At which share of Ni replaced by Co does the formation energy of YNi4B (P6/mmm) reach -0.46 eV/atom, within 0.01 eV/atom? Calculations with PBEsol in VASP answer this. Calculations can be done for 0, 25, 50, 75 and 100 % and for no other setting.

A run at 50 % comes first. It gives -0.41 eV/atom.

The value is too high. With one point the direction is unclear. At 25 %, the second run gives -0.46 eV/atom. The tolerance is met, so the search ends. It took two runs in total.